The task is to identify which of 9 crystals of three elements has a density of states near the Fermi level of 0.413 states/eV per atom, within 0.030 states/eV per atom. The density of states near the Fermi level is calculated with LDA in FLEUR MaX-R8.1, one candidate at a time. The calculations were performed on structures that had been relaxed with rVV10 beforehand.

For all candidates, the mean atomic mass is available in advance, as shown below.

| candidate | mean atomic mass (u) |
|---|---|
| NbSbS4 (P-6m2) | 57.15 |
| ReSbBr (P-6m2) | 129.29 |
| BSbN2 (P-6m2) | 40.15 |
| NbSbSe4 (P-6m2) | 88.43 |
| Ba2Bi2Te5 (P-3m1) | 147.85 |
| NbSbTe4 (P-6m2) | 120.84 |
| Ga2Te2Se (R-3m) | 94.72 |
| NbSn2S6 (P-3m1) | 58.08 |
| NbVS4 (P-6m2) | 45.35 |

Among crystals of three elements, a higher mean atomic mass has in earlier results mostly gone with a higher density of states near the Fermi level, and the selection is guided accordingly.

NbSbS4 is calculated first. Its density of states near the Fermi level is 0.720 states/eV per atom. As the result exceeds the target, the next candidate should have a lower mean atomic mass. BSbN2, at 40.15 u, is chosen and yields 0.432 states/eV per atom. Accordingly, this is the crystal sought, and the search is concluded.